Finding the pressure that gives Sn2Se6C (C222) a target density

At which pressure does the density of Sn2Se6C (C222) come to 4.8 g/cm³, within 0.1 g/cm³? To answer this, PBEsol calculations are run in VASP 6.6.1 at several settings. Calculations are possible at 0, 1.5, 3, 4.5 and 6 GPa. Settings in between these values are not covered.

The first run, at 4.5 GPa, gives 4.6 g/cm³.
The current result is too low. Since pressure raises the density, the next setting is chosen on the side that corrects this, which is 6 GPa. It gives 4.8 g/cm³.
At 6 GPa the value is 4.8 g/cm³, which is within the tolerance. The search is complete after two runs.